InSe (rock salt): adjusting share of In replaced by Al to reach a set volume per atom

The question was at which share of In replaced by Al the volume per atom of InSe (rock salt) reaches 23.158 Å³, within 0.300 Å³. We answered it with PBEsol calculations in SIESTA. Only the settings 0, 25, 50, 75 and 100 % were available for the runs.

At 75 %, the first calculation gave 21.733 Å³. Too low. With only one point the direction was unclear, so we ran a second calculation at 50 %, which gave 23.071 Å³. With that, the target was met and the search was closed.